The task is to pick, from 12 crystals that contain sulfur, the one whose volume per atom is 22.805 Å³ within 0.300 Å³. We work through the candidates one by one, using PBE+D3(BJ)-ATM in the unnamed code.

We already have the mean atomic mass for all the candidates, as listed here.

```
candidate  structure  mean atomic mass (u)
ZrPtS4          P2/m                  69.1
GaAgSeS         P3m1                  72.2
LaBiS2O       P4/nmm                  85.6
AlGaIn2S6      P-6m2                  51.9
NaLiS2          P3m1                  23.5
GaInSeS         P3m1                  73.9
LiScS2          R-3m                  29.0
GaTlSeS         P3m1                  96.3
ZrTiSe2S2       P3m1                  60.2
VS         NiAs type                  41.5
LuBiS2O       P4/nmm                  92.8
ScBiS2O       P4/nmm                  66.8
```

Among crystals that contain sulfur, earlier results show that the volume per atom is mostly larger when the mean atomic mass is higher. This guides our choice of candidate.

We start with VS. The calculation gives 12.839 Å³. The result is below the target. Following the rule of thumb, we move to a higher mean atomic mass and choose GaTlSeS (96.3 u), which gives 25.787 Å³. From a linear estimate through the last two points, the target lay near a mean atomic mass of 83.7 u. The nearest candidate left was LaBiS2O, with 85.6 u. Its result was 22.603 Å³. After three runs, we have our answer: LaBiS2O, with 22.603 Å³, meets the target of 22.805 Å³.